## The ionisation energy across films that contain gallium: finding a match

The task is to find, among 10 films that contain gallium, a crystal whose ionisation energy is 5.45 eV to within 0.03 eV. Each candidate is calculated in turn with r2SCAN, using GPAW 26.7.0. Before these calculations, all structures were relaxed with a different method, PBEsol.

For every candidate the band gap is known from earlier calculations, and the table below summarises these values.

\begin{tabular}{lrrr}
\hline
candidate & crystal structure & film & band gap (eV) \\
\hline
GaSb(11-20) & wurtzite & 8.6 Å & 1.167 \\
Ga2AsP(100) & Pmn2\_1 & 3.9 Å & 2.010 \\
AlGaInAs3(010) & Cm & 8.2 Å & 1.405 \\
GaInBP3(11-20) & P3m1 & 7.5 Å & 1.105 \\
Ga4InAs5(100) & I-4 & 4.6 Å & 0.695 \\
Ga2InAs2P(11-20) & P3m1 & 6.1 Å & 0.634 \\
GaCuSe2(110) & I-42d & 3.9 Å & 2.121 \\
AlGa2AsP2(100) & I-4m2 & 5.9 Å & 0.512 \\
Ga3As2P(100) & Imm2 & 7.9 Å & 1.341 \\
Ga3SbAs2(11-20) & P3m1 & 8.2 Å & 1.091 \\
\hline
\end{tabular}

We can guide the search with a trend seen in earlier results for films that contain gallium: where the band gap is larger, the ionisation energy is mostly higher as well. We start with GaCuSe2(110), whose ionisation energy comes out as 5.73 eV. Too high. A crystal with a smaller band gap should bring us closer, so we try AlGaInAs3(010) with 1.405 eV, which gives 5.36 eV. Too low. A crystal with a larger band gap should bring us closer, so we try Ga2AsP(100) with 2.010 eV, which gives 5.67 eV. After three runs, the search ends without a match. Judging by the results so far and the rule that guided the search, the crystal we want should have a band gap between 1.405 eV and 2.010 eV, yet none of the untried candidates falls in that range. The closest result was that of AlGaInAs3(010), at 5.36 eV.